Search for a given longitudinal speed of sound among crystals that contain zinc

The aim is to identify, among 10 crystals that contain zinc, a crystal whose longitudinal speed of sound is 5.9 km/s within 0.1 km/s. Calculations with PBE in VASP are performed on one candidate at a time.

The volumes per atom of the candidates are known from previous calculations and are given below.

```json
[
  {"candidate": "MgZnAl4O8", "structure": "F-43m", "volume per atom (Å³)": 9.744},
  {"candidate": "ZnAl2Se4", "structure": "I-4", "volume per atom (Å³)": 24.847},
  {"candidate": "Zn3CdSeS3", "structure": "Cm", "volume per atom (Å³)": 22.451},
  {"candidate": "ZnCd2S3", "structure": "P3m1", "volume per atom (Å³)": 24.065},
  {"candidate": "Hf2Zn", "structure": "I4/mmm", "volume per atom (Å³)": 19.803},
  {"candidate": "ZnIn2O4", "structure": "spinel", "volume per atom (Å³)": 13.255},
  {"candidate": "ZnHg2Te3", "structure": "C2", "volume per atom (Å³)": 31.784},
  {"candidate": "ZnSnCl6", "structure": "R-3", "volume per atom (Å³)": 24.459},
  {"candidate": "Zn3CdO4", "structure": "Pm-3m", "volume per atom (Å³)": 11.243},
  {"candidate": "MnZn3", "structure": "Cu3Au type", "volume per atom (Å³)": 13.961}
]
```

Prior results for crystals that contain zinc suggest that the longitudinal speed of sound is mostly lower where the volume per atom is larger, and the search makes use of this relation.

1. The search begins with MnZn3, for which the calculation gives 4.4 km/s.
2. As the result is too low, Zn3CdO4 is chosen next, its volume per atom of 11.243 Å³ being smaller. It produces 5.7 km/s.
3. The last two results, taken along a straight line, suggest a volume per atom near 10.825 Å³. Among those not yet calculated, MgZnAl4O8 comes closest at 9.744 Å³. Its result is 9.0 km/s.

Taken together with the guiding rule, the results place the volume per atom of the desired crystal between 9.744 Å³ and 11.243 Å³, in keeping with the target of 5.9 km/s. No candidate yet to be examined has a volume per atom in this range, and the search therefore concluded without a result. Of the crystals computed, Zn3CdO4 came closest, with 5.7 km/s.